Strain along [110] under uniaxial stress required for a chosen volume per atom in ScInN2 (P4/mmm)

Target: a volume per atom of 12.01 Å³ for ScInN2 (P4/mmm), to within 0.01 Å³, by varying the strain along [110] under uniaxial stress. Calculations were done with PET-MAD-S 1.6 in UPET. We can carry out calculations at -1, -0.5, 0, +0.5 and +1 %, and at no other settings.

A first calculation at +1 % yields 12.04 Å³. So far the result is too high, and stretching a crystal usually gives it more volume. That points to 0 %, which gives 11.98 Å³.

A straight line through the last two runs reaches the target at about +0.50 %. The nearest available setting is +0.5 %, which gives 12.01 Å³. That meets the tolerance, and the search finishes after three runs.